### Finding the biaxial strain in the (0001) plane that gives ZrHfS4 (P-3m1) a target in-plane stress

We want the biaxial strain in the (0001) plane at which ZrHfS4 (P-3m1) has an in-plane stress of -2.2 GPa, to within 0.3 GPa. The runs use PBE+D3(BJ) in GPAW 26.7.0. The available settings are -1.6, -0.8, +0.8 and +1.6 %. There are no runs at any other setting.

At -1.6 %, the result is -2.9 GPa. We know that more stretching needs more tensile stress. With the current value too low, that points to +0.8 %, and the run there gives 1.2 GPa. The target lies between the results at -1.6 % and +0.8 %, so next is -0.8 %, between the two. It gives -1.4 GPa. Between -1.6 % and -0.8 % there is no further setting, and the target of -2.2 GPa lies between their results. Neither is close enough. The nearest is -1.6 % with -2.9 GPa, and a straight line through the two results crosses -2.2 GPa at about -1.23 %.